A worked example: biaxial strain in the (0001) plane and the volume per atom of MgScGaO4 (R3m)

For MgScGaO4 (R3m), we look for the biaxial strain in the (0001) plane that gives a volume per atom of 11.32 Å³ (within 0.02 Å³). Calculations with PET-OMAD-S in UPET 0.3.1 will tell us. The available settings are -1.6, -0.8, 0, +0.8 and +1.6 %. No values in between can be computed here.

We begin with a run at +1.6 %. It returns 11.43 Å³. So far the value is too high. Since stretching a crystal usually gives it more volume, the search moves to 0 %. That run gives 11.24 Å³. A linear estimate from the last two runs puts the target near +0.67 %. We take the closest setting we have, +0.8 %. The result is 11.33 Å³. This is close enough to the target of 11.32 Å³. We stop here.